This search looked for a crystal among 11 crystals that contain strontium whose bulk modulus was 62.8 GPa to within 4.0 GPa. Each candidate was calculated separately with SevenNet-0 in SevenNet. For each candidate, formation energy was available from earlier calculations and is shown here.

```
candidate    structure  formation energy (eV/atom)
Sr2IrSnO6       P4/mmm                       -1.87
SrLi2MgP2O8        P-3                       -2.67
SrRu2PbO6         Imm2                       -1.40
Sr5Zr3Si8           C2                       -0.46
Ba2SrTi3O9       P-3m1                       -3.14
Sr2Pt3O8          R-3m                       -1.33
Sr2ScBiO6       P4/mmm                       -2.38
Sr3InO           Pm-3m                       -1.40
SrVBi2          I4/mmm                       -0.24
SrCa5GeSnO2       Amm2                       -1.61
Sr2TaSnO6       P4/mmm                       -2.57
```

Earlier results for crystals that contain strontium showed that those with a higher formation energy mostly had a lower bulk modulus. This guided the choice of candidates.

1. The first candidate was Sr2TaSnO6, with a bulk modulus of 132.1 GPa.
2. The value was too high. The search moved to a higher formation energy with Sr2Pt3O8 (-1.33 eV/atom), which gave 122.9 GPa.
3. Being too high, the value called for a crystal with a higher formation energy. SrVBi2, at -0.24 eV/atom, was chosen and gave 41.7 GPa.
4. A straight line through the last two results gave about -0.52 eV/atom for the formation energy at the target. The candidate left closest to this was Sr5Zr3Si8, at -0.46 eV/atom, and it gave 54.5 GPa.

The search ended without a match. Based on the results so far and the rule that guided the search, the wanted crystal was expected to have a formation energy between -1.33 eV/atom and -0.46 eV/atom, but none of the untried candidates fell in that range. The closest result was that of Sr5Zr3Si8, at 54.5 GPa.